Using PET-OMat-S+D3(BJ) in UPET, I calculate the substitution energy of 11 indium-doped crystals one at a time until one gives 0.78 eV within 0.10 eV. Earlier calculations provide the distance to the site's neighbours for each candidate, as follows.

```
candidate,crystal structure,defect,mean distance to neighbours (Å)
HfSnS4,P-3m1,"In-doped, cell of 24 atoms",2.61
GeO2,P4_12_12,"In-doped, cell of 24 atoms",2.05
PbTiO3,P4mm,"In-doped, cell of 30 atoms",2.39
ZrSn2S6,–,"In-doped, sheet, cell of 27 atoms",2.65
BaSi2,Pnma,"In-doped, cell of 24 atoms",2.76
TiPb2S6,P-3m1,"In-doped, cell of 36 atoms",2.61
WS2,R3m,"In-doped, cell of 48 atoms",2.56
Zn6SeS5,P3m1,"In-doped, cell of 36 atoms",2.53
ZrSnSeS3,P3m1,"In-doped, cell of 24 atoms",2.62
ZrHf3O8,P-42m,"In-doped, cell of 48 atoms",2.11
MgZn3SeS3,R3m,"In-doped, cell of 32 atoms",2.50
```

Among indium-doped crystals, those with a larger distance to the site's neighbours have mostly shown a lower substitution energy in earlier results. I relied on this when selecting candidates. I start with In-doped ZrHf3O8, whose substitution energy comes out at 6.71 eV. To bring the value down, I pick In-doped ZrSn2S6, with a larger distance to the site's neighbours (2.65 Å), and get 0.53 eV. A linear estimate from the last two results points to a distance to the site's neighbours near 2.63 Å. The closest remaining candidate is In-doped ZrSnSeS3, at 2.62 Å, which gives 0.51 eV. Contrary to the rule of thumb, In-doped ZrSnSeS3 took the value further from the target. The distance to the site's neighbours clearly does not decide everything, and I go on. Since the value is below the target, I choose In-doped HfSnS4, whose distance to the site's neighbours is smaller at 2.61 Å. Its result is 0.71 eV. This crystal meets the target of 0.78 eV, which ends the search.